Find which of 13 crystals of the NiAs type has a maximum zone-centre phonon frequency without LO shift within 9.00 cm⁻¹ of 268.59 cm⁻¹. Each candidate is calculated in turn, using HSE06 in the unnamed plane-wave code.

The candidates and their mean nearest-neighbour distances, as found in earlier calculations, are given in the table.

| candidate | mean nearest-neighbour distance (Å) |
|---|---|
| CoS | 2.30 |
| NbN | 2.20 |
| NiSn | 2.57 |
| TaS | 2.50 |
| NiS | 2.35 |
| TiS | 2.46 |
| NbTe | 2.79 |
| RhSn | 2.67 |
| VS | 2.36 |
| NbSe | 2.62 |
| PtSn | 2.74 |
| AuPb | 2.90 |
| TiSn | 2.80 |

We are guided by earlier results for crystals of the NiAs type: where the mean nearest-neighbour distance is larger, the maximum zone-centre phonon frequency without LO shift is mostly lower. The calculation for TiS, taken first, gives 354.78 cm⁻¹. The result is too high, so a crystal with a larger mean nearest-neighbour distance comes next: NiSn, with a mean nearest-neighbour distance of 2.57 Å. It gives 264.33 cm⁻¹. We have found the crystal matching 268.59 cm⁻¹, after two runs.